We look among 8 crystals of space group Imm2 that contain oxygen for one with an effective electron mass of 0.347 mₑ, within 0.020 mₑ. The candidates are calculated one after the other with LDA, using VASP 6.6.1.

Earlier calculations give the minimum direct gap for every candidate, as set out in the following table.

| candidate | minimum direct gap (eV) |
|---|---|
| BaSrZr2O6 | 3.582 |
| SrCaPb2O6 | 0.693 |
| LaLuAl2O6 | 4.403 |
| MgZn2O3 | 1.520 |
| BaSrHf2O6 | 3.912 |
| SrCaSn2O6 | 2.437 |
| SrCaZr2O6 | 3.687 |
| LaScAl2O6 | 3.675 |

Among crystals of space group Imm2 that contain oxygen, a larger minimum direct gap has mostly gone together with a larger effective electron mass in earlier results, and this is used to choose among the candidates.

For the first candidate, BaSrZr2O6, the effective electron mass comes out at 0.649 mₑ. As the result lies above the target, the next choice is SrCaSn2O6, with a smaller minimum direct gap of 2.437 eV. It gives 0.376 mₑ. That is too high, so the next candidate is a crystal with a smaller minimum direct gap: MgZn2O3, whose minimum direct gap is 1.520 eV. It gives 0.237 mₑ. This brings the search to a close after three runs. The target was 0.347 mₑ, and the results indicate that the wanted crystal should have a minimum direct gap between 1.520 eV and 2.437 eV. Since no untried candidate lies between these values, nothing further is computed. The best approach came from SrCaSn2O6, at 0.376 mₑ.